# Biaxial strain in the (0001) plane and the volume per atom of CdZnS2 (P3m1)

The task is to find the biaxial strain in the (0001) plane that brings the volume per atom of CdZnS2 (P3m1) to 23.21 Å³. A deviation of up to 0.06 Å³ is accepted. We use PET-MAD-S 1.6 in UPET. Only the settings 0, +1.5, +3 and +4.5 % are available for runs.

The first run, at 0 %, gives 22.37 Å³. The value so far is too low. It is known that stretching a crystal usually gives it more volume. The next run therefore used +1.5 % and gave 22.79 Å³. Drawing a straight line through the last two results gives about +3.0 %. The run at +3 %, the nearest setting, yields 23.22 Å³. This meets the target of 23.21 Å³ within the tolerance. The search ends after three runs.

The table shows the full set of runs in their original order.

| strain (%) | volume per atom (Å³) |
|---|---|
| 0 | 22.37 |
| 1.5 | 22.79 |
| 3 | 23.22 |